Which strain along [110] under uniaxial stress gives ZnO (rock salt) a volume per atom of 9.99 Å³, to within 0.01 Å³? This is determined by calculations with SevenNet-l3i5+D3(BJ) in SevenNet 0.13.0. The choice of setting is restricted to -1, 0, +1 and +2 %.

Run 1, at 0 %: 9.96 Å³.

Because stretching a crystal usually gives it more volume, a value that is too low calls for a move toward +1 %. That run gives 9.99 Å³. That meets the target of 9.99 Å³. Search complete.